Among 11 crystals that contain lead, a crystal with a Debye temperature of 196 K, within 8 K, is sought. Candidates are calculated one after the other with MACE-MPA-0 in MACE 0.3.16. Known values of the mean atomic mass are available for every candidate, as listed here.

| candidate | structure | mean atomic mass (u) |
|---|---|---|
| HfRuPb2O6 | Fm-3m | 79 |
| FeGePb | Pbcm | 112 |
| YPbPS | P4/mmm | 90 |
| GaPb2 | I4/mmm | 161 |
| BaSn2PbO6 | Pmm2 | 68 |
| Li4MgRh2Pb | R3m | 58 |
| CaRu2PbO6 | P4/mmm | 55 |
| Sc2PbB2O7 | R32 | 36 |
| Pb2SeS | P3m1 | 131 |
| ZrPb2O6 | P-3m1 | 67 |
| CaPbSe2 | R-3m | 101 |

In choosing candidates, use is made of earlier results for crystals that contain lead, in which a lower Debye temperature was mostly found where the mean atomic mass was higher.

A first calculation was made for CaRu2PbO6, giving 361 K.

Since the result was too high, FeGePb was chosen next for its higher mean atomic mass of 112 u. A value of 192 K was obtained.

The result matches the target, 196 K, and this crystal is accepted. The search is completed after two runs.